# Selection among crystals that contain thallium by maximum zone-centre phonon frequency without LO shift

This search looks for a crystal with a maximum zone-centre phonon frequency without LO shift of 156.9 cm⁻¹, within 10.0 cm⁻¹, among 11 crystals that contain thallium. Each candidate is calculated separately with LDA as implemented in CP2K.

The volume per atom of each candidate is known from earlier calculations and is listed below.

```
candidate         volume per atom (Å³)
InTlS2 (R-3m)                     22.9
GaTlAsP (Pmm2)                    24.3
TlCuTe2 (I-42d)                   30.3
AlTlCu (Fmmm)                     18.8
GaTlCu2S4 (I-4)                   19.5
Tl2Te5 (I4/m)                     33.3
YTl (CsCl type)                   25.2
Al2TlP3 (I-4m2)                   21.9
InTlTe3 (R3m)                     29.8
KTl2AsO4 (I-42m)                  18.3
Tl3I2Br (P4/mmm)                  32.5
```

Within crystals that contain thallium, earlier results associate a larger volume per atom mostly with a lower maximum zone-centre phonon frequency without LO shift, which guides the choice. The search begins with KTl2AsO4, which gives 734.9 cm⁻¹. Since the value exceeds the target, the search moves to a larger volume per atom and takes Tl2Te5 (33.3 Å³). Its result is 156.8 cm⁻¹. This lies within the tolerance, which identifies this crystal as the one sought.